Calculations with rev-vdW-DF2 in VASP locate the strain along [100] under uniaxial stress at which the volume per atom of WMo3Te8 (Pmm2) comes to 25.22 Å³, accepting a deviation of 0.02 Å³. We compute this quantity only at -1, 0, +1 and +2 %.

The search begins at 0 %, which yields 25.38 Å³.

Because stretching a crystal usually gives it more volume and the present value is too high, we choose -1 % as the next setting. It gives 25.23 Å³. The result meets the tolerance, and no further runs are needed.